Using MACE-MPA-0 in MACE, we look for the biaxial strain in the (100) plane at which Si2GeN4 (Pm) reaches a volume per atom of 11.342 Å³, allowing a deviation of 0.020 Å³. Runs exist for -1.5, -0.75, 0, +0.75 and +1.5 % and for no other settings, so the question has to be answered on this grid.

Our first run is at 0 %. It gives 11.235 Å³. As stretching a crystal usually gives it more volume, and the present value is too low, the search moves towards +0.75 %. With this setting we obtain 11.340 Å³. The result therefore meets the target of 11.342 Å³ within the tolerance, and we end the search.